Screening crystals with the antifluorite structure for shear modulus

This section identifies which of 15 crystals with the antifluorite structure has a shear modulus of 53 GPa, within 2 GPa. The shear modulus is calculated for one candidate at a time with r2SCAN in GPAW. Each candidate's volume per atom has been determined in earlier calculations. The values are as follows.

```json
[
  {"candidate": "Ba2Si", "volume per atom (Å³)": 43.03},
  {"candidate": "Ga2Pt", "volume per atom (Å³)": 17.42},
  {"candidate": "Rh2Sb", "volume per atom (Å³)": 18.12},
  {"candidate": "Rh2Bi", "volume per atom (Å³)": 19.70},
  {"candidate": "Li2Te", "volume per atom (Å³)": 23.19},
  {"candidate": "Rh2As", "volume per atom (Å³)": 15.57},
  {"candidate": "Zn2Ge", "volume per atom (Å³)": 17.63},
  {"candidate": "Be2Ge", "volume per atom (Å³)": 12.94},
  {"candidate": "Li2S", "volume per atom (Å³)": 15.55},
  {"candidate": "Sr2Si", "volume per atom (Å³)": 37.05},
  {"candidate": "Ca2Si", "volume per atom (Å³)": 30.68},
  {"candidate": "Mg2Si", "volume per atom (Å³)": 21.22},
  {"candidate": "Al2Ru", "volume per atom (Å³)": 16.54},
  {"candidate": "Al2Pt", "volume per atom (Å³)": 17.24},
  {"candidate": "Li2Se", "volume per atom (Å³)": 18.06}
]
```

For crystals with the antifluorite structure, previous results show a lower shear modulus in most cases where the volume per atom is larger. This relation directs the search.

The search begins with Sr2Si, whose shear modulus comes out as 20 GPa.

A result below the target calls for a crystal with a smaller volume per atom. The next candidate, Mg2Si (21.22 Å³), gives 51 GPa.

The result matches the target of 53 GPa within the tolerance, so this is the crystal that was looked for.